We sought, among 11 crystals that contain tin, a crystal with a volume per atom of 31.05 Å³ to within 0.70 Å³. Candidates were calculated one after another with optB88-vdW using SIESTA. The mean atomic mass of each candidate is already known and is listed below.

\begin{tabular}{lrr}
\hline
candidate & structure & mean atomic mass (u) \\
\hline
Sc2NiSnO6 & P-6m2 & 36 \\
W2Sn2Te7Se & Pm & 131 \\
ZrSnCl6 & P-31m & 53 \\
GeSnPb2Cl8 & P2/m & 74 \\
SiSnPb2Cl12 & C2 & 62 \\
Ni3Sn2Sb2 & C2/m & 94 \\
SnS2 & P6\_3mc & 61 \\
CaSnO3 & cubic perovskite & 41 \\
SnPb3I8 & P3m1 & 146 \\
GeSn2N4 & Pm & 52 \\
MoSnS4 & P-6m2 & 57 \\
\hline
\end{tabular}

Earlier results establish a tendency within crystals that contain tin: those with a higher mean atomic mass mostly have a larger volume per atom. The candidates were chosen with this in mind.

The first candidate, GeSnPb2Cl8, gives a volume per atom of 27.63 Å³. With the value below the target, the search moved to Ni3Sn2Sb2, a crystal with a higher mean atomic mass (94 u), which gives 19.04 Å³. The outcome for Ni3Sn2Sb2 does not follow the rule of thumb, suggesting that the mean atomic mass accounts for only part of the variation. To raise the result, we selected a crystal with a higher mean atomic mass: SnPb3I8, at 146 u. Its calculation yields 42.57 Å³. Linear estimation from the two most recent results points to a mean atomic mass of about 121 u. Among the remaining crystals, W2Sn2Te7Se, with 131 u, is closest and gave 30.64 Å³. This crystal thus satisfies the target of 31.05 Å³ within the tolerance and is the one sought.